Finding a crystal with a set formation energy among crystals that contain barium

Which of 12 crystals that contain barium had a formation energy of -3.17 eV/atom, within 0.09 eV/atom? We calculated one candidate after another with AM05 in SIESTA. The mean nearest-neighbour distance of each candidate was known from earlier calculations:

```
candidate  structure  mean nearest-neighbour distance (Å)
BaTiS3          P4mm                               2.5425
BaCaSn2O6     P4/mmm                               2.2169
Ba2TaRuO6     P4/mmm                               2.1501
BaO        rock salt                               2.7689
BaPbO3          Imma                               2.3022
BaBiO3          C2/m                               2.2923
BaGa2Te4        Cccm                               2.7820
BaTi2PbO6     P4/mmm                               2.1365
Ba2LaTaO6      Fm-3m                               2.2435
BaCaTi2O6       Amm2                               2.0282
Ba3C        P6_3/mcm                               2.7481
Ba3Sn2O7      I4/mmm                               2.2470
```

Among crystals that contain barium, earlier results had shown that the formation energy was mostly higher where the mean nearest-neighbour distance was larger. We used this to pick candidates.

We started with Ba3Sn2O7, which gave -2.33 eV/atom. To bring the value down, we picked BaCaTi2O6, with a smaller mean nearest-neighbour distance of 2.0282 Å, and obtained -3.25 eV/atom. With this result the crystal was identified, and the search was complete.